### A search by density among crystals of space group P4mm that contain selenium

The task is to find, among 13 crystals of space group P4mm that contain selenium, one with a density of 12.1 g/cm³, within 0.2 g/cm³. Candidates are calculated one by one with PBE in VASP.

The table gives the mean atomic mass, known for all candidates.

```
candidate	mean atomic mass (u)
HgGeSe3	102.0
BeCd2Se3	78.5
KPd2Se2I	89.5
AuSbSe3	111.1
TiPdSe4	78.4
Zr3W4Se	136.0
Re2GeSe3	113.7
ScSn3Se	96.0
Ti3Te2Se	79.6
Sb2Se3	96.1
GaAsSe3	76.3
Li3SeF	23.8
Be3Te2Se	60.2
```

Among crystals of space group P4mm that contain selenium, earlier results link the two properties. When the mean atomic mass is higher, the density is mostly higher. The choice follows this.

1. First candidate: TiPdSe4, giving 3.7 g/cm³.
2. The result is below the target. So the next pick is Zr3W4Se, with a higher mean atomic mass of 136.0 u. It gives 12.1 g/cm³.

That is close enough to 12.1 g/cm³. This crystal is the answer.